MgHgO2 (R-3m): setting the density by means of the share of Mg replaced by Ca

A search was made for the share of Mg replaced by Ca at which the density of MgHgO2 (R-3m) equals 6.68 g/cm³ to within 0.07 g/cm³, using PBEsol as implemented in the unnamed code. Only the settings 0, 33.3, 66.7 and 100 % can be examined, as the runs are restricted to these values.

The search begins at 33.3 %, where the value is 7.55 g/cm³. Since the value exceeds the target and one run gives no indication of direction, the next calculation is placed at 100 %, yielding 6.66 g/cm³. This is close enough to the target of 6.68 g/cm³, and the search ended after two runs. The runs suggest, on interpolation, that exactly 6.68 g/cm³ is reached at about 98.5 %.